Among 9 crystals of space group P3m1, I want the one whose band gap comes to 0.28 eV within 0.07 eV. The band gap is calculated with PBE+D4 in CP2K, candidate by candidate. I did not relax the structures with the method used for these numbers. They were relaxed with PBEsol first. Known mean atomic mass of each candidate:

| candidate | mean atomic mass (u) |
|---|---|
| MgZnCd2Se4 | 78.8 |
| ZnHgS2 | 82.5 |
| SiC | 20.0 |
| AlGaPN | 35.4 |
| Ga2InSb2As | 95.5 |
| MgZnCd2O4 | 47.3 |
| GaIn2SbAs2 | 95.2 |
| MgZnCd2S4 | 55.3 |
| GaIn5P6 | 69.1 |

For crystals of space group P3m1, earlier results suggest that the band gap is mostly smaller where the mean atomic mass is higher. I pick candidates on that basis.

I start with MgZnCd2Se4: 1.00 eV. That is above the target. I move to a higher mean atomic mass and take Ga2InSb2As (95.5 u), which gives 0.00 eV. A straight line through the last two results puts the target at a mean atomic mass of about 90.8 u. Of the candidates left, GaIn2SbAs2 is nearest (95.2 u), and it gives 0.00 eV. Too low, so next a crystal with a lower mean atomic mass: ZnHgS2, at 82.5 u. It gives 0.30 eV. This crystal meets the target of 0.28 eV, and the search is over.